Screening indium-doped crystals for a target change in volume per atom

The question is which of 12 indium-doped crystals has a change in volume per atom of 1.660 %, within 0.200 %. The change in volume per atom is calculated with r2SCAN in the unnamed code, one candidate at a time. Here are the distances to the site's neighbours of the candidates, taken from calculations done before:

```
candidate    crystal structure                      defect  mean distance to neighbours (Å)
Cd2TeSe                  P-4m2  In-doped, cell of 32 atoms                           2.8190
MgCd2Se3                Cmc2_1  In-doped, cell of 24 atoms                           2.7184
Pb5Te3Se2                 R-3m  In-doped, cell of 30 atoms                           3.0368
BeCdGe2As4                 I-4  In-doped, cell of 40 atoms                           2.6123
MgGeN2                  Pna2_1  In-doped, cell of 32 atoms                           2.1078
PdS                     P4_2/m  In-doped, cell of 32 atoms                           2.5806
MgZnGe2O6                   R3  In-doped, cell of 40 atoms                           2.1043
Rh3Pb2S2                  R-3m  In-doped, cell of 28 atoms                           2.8096
Ba2ZrTiO6                 Pmm2  In-doped, cell of 40 atoms                           2.1638
Cd6TeSe5                  P3m1  In-doped, cell of 36 atoms                           2.7316
Ti5Ga4                P6_3/mcm  In-doped, cell of 36 atoms                           2.9221
Co2Ni2Si7Ge               Fmm2  In-doped, cell of 24 atoms                           2.4771
```

Earlier results for indium-doped crystals show that those with a larger distance to the site's neighbours mostly have a smaller change in volume per atom. That is a useful guide when choosing the next candidate.

First up is In-doped MgCd2Se3, with a change in volume per atom of 2.360 %. The result is above the target, so I moved to a crystal with a larger distance to the site's neighbours, namely In-doped Ti5Ga4 (2.9221 Å). That gives 1.635 %. So this crystal is the one, found after two runs.